# Determination of the biaxial strain in the (001) plane at which AlGa2As3 (I-4m2) attains a specified density

The biaxial strain in the (001) plane at which the density of AlGa2As3 (I-4m2) reaches 4.641 g/cm³, within 0.010 g/cm³, is sought. It is determined by calculations with PBEsol in VASP. Only the settings -2.4, -1.2, 0, +1.2 and +2.4 % can be used for runs.

The initial run is carried out at 0 % and gives 4.755 g/cm³.

A value that is too high has been obtained up to this point. Given that stretching a crystal usually lowers its density, the next run is made at +2.4 %. The result is 4.642 g/cm³.

The tolerance is met, and no further runs are needed. In all, two runs were made.